Screening point defects in crystals that contain hafnium by defect formation energy

Which of 14 point defects in crystals that contain hafnium has a defect formation energy of 5.4 eV, within 0.3 eV? To answer this, we calculated the defect formation energy of the candidates one at a time, with PBEsol in VASP 6.6.1.

For each of the candidates, the outward shift of the neighbours is available from previous calculations, as shown below.

| candidate | crystal structure | defect | mean outward shift of neighbours (Å) |
|---|---|---|---|
| HfPtSi2 | Pmn2_1 | Pt vacancy, cell of 31 atoms | -0.05 |
| Mg4HfTiO8 | P222_1 | O vacancy (site 2 of 4), cell of 27 atoms | 0.01 |
| Zr3HfCN3 | R3m | Hf vacancy, cell of 31 atoms | 0.12 |
| Ba3Zr2HfO9 | Cmmm | O vacancy (site 1 of 4), cell of 29 atoms | 0.02 |
| HfO2 | I4_1/amd | Hf vacancy, cell of 29 atoms | 0.19 |
| HfPtSi | half-Heusler | Hf vacancy, cell of 23 atoms | -0.07 |
| HfSiC2 | P6_3mc | Hf vacancy, cell of 31 atoms | 0.05 |
| ZrHf2CN2 | P3m1 | Hf-on-Zr antisite, cell of 24 atoms | -0.02 |
| ZrHf3C2N2 | I4/mmm | Zr vacancy, cell of 31 atoms | 0.08 |
| Hf2NbMoN4 | P-6m2 | N vacancy (next to 3 Hf and 3 Nb), cell of 31 atoms | 0.00 |
| HfTiN | Cmmm | N vacancy (next to 2 Hf and 4 Ti), cell of 23 atoms | 0.04 |
| Zr3Hf4Sn | Pmm2 | Zr vacancy (site 3 of 3), cell of 31 atoms | -0.04 |
| Zr2HfTiN4 | I4/mmm | Ti-on-Hf antisite, cell of 32 atoms | -0.02 |
| HfWC | P3m1 | W vacancy, cell of 26 atoms | 0.06 |

Earlier results for point defects in crystals that contain hafnium show that those with a larger outward shift of the neighbours mostly also have a higher defect formation energy, and this was used to guide the choice of candidates. For the N vacancy in Hf2NbMoN4, the first candidate, the defect formation energy turned out to be 3.3 eV. This is too low, so we turned next to a crystal with a larger outward shift of the neighbours, namely the N vacancy in HfTiN, whose outward shift of the neighbours is 0.04 Å. It gave 4.5 eV. A linear estimate from the latest two points places the target at an outward shift of the neighbours of about 0.07 Å, and the Zr vacancy in ZrHf3C2N2, whose outward shift of the neighbours of 0.08 Å is closest among those left, gave 5.2 eV. With this result the sought crystal had been found, and no further candidates were examined.